### Matching the bulk modulus of LiFe3Co3Ge4 (R3m) to a goal through the share of Ge replaced by Si

We want to find the share of Ge replaced by Si at which LiFe3Co3Ge4 (R3m) has a bulk modulus of 157.3 GPa, give or take 1.0 GPa. To find it, we run PET-OMat-S calculations in UPET. The available settings are limited to 25, 50, 75 and 100 %.

We start at 25 % and get 148.1 GPa.

The value from the first run, made at one end of the range of settings, is too low. The remaining candidates all lie on one side of it. Taking 75 % next, we get 169.2 GPa.

Drawing a straight line through the last two results, we expect the target near 47 %. We take the closest available setting, 50 %, and get 157.7 GPa.

The result is close enough to the target, so we are done after three runs.